At which biaxial strain in the (001) plane does the minimum direct gap of YNbSi2O8 (I-4) come to 3.04 eV, within 0.02 eV? This was determined from AM05 calculations in VASP 6.6.1. The crystal structures had been relaxed beforehand with PBE, a different method from the one used here. The available settings are limited to -3.6, -2.4, -1.2 and 0 %.

A first calculation was made at -2.4 %, giving 2.94 eV.
Too low a value is obtained. To find the direction, a further run was made at -3.6 %, with a result of 3.04 eV.
With 3.04 eV at -3.6 %, the target of 3.04 eV is met. In total, two runs were needed.